Which share of Al replaced by In gives Al2GaAsP2 (Cm) a bulk modulus of 79.62 GPa, within 0.70 GPa? Runs with PBEsol in the unnamed code settle the question. Calculations are available only at the following settings: 0, 25, 50, 75 and 100 %.

A first run is made at 75 %. It gives 70.36 GPa. A second run is needed to find the direction, since the value is too low. At 50 % it gives 73.48 GPa.

A linear estimate from the last two runs points to about 1 %. The closest setting available is 0 %, which gives 80.99 GPa. The target lies between the results at 0 % and 50 %, so the next run is at 25 %. It gives 77.34 GPa. No available setting meets the target of 79.62 GPa. The results for the neighbouring settings 0 % and 25 % bracket it, but neither lies within the tolerance. The closest is 0 %, with 80.99 GPa. A straight line between the two results reaches the target at about 9 %.

The complete sequence of runs is summarised below.

| share replaced (%) | bulk modulus (GPa) |
|---|---|
| 75 | 70.36 |
| 50 | 73.48 |
| 0 | 80.99 |
| 25 | 77.34 |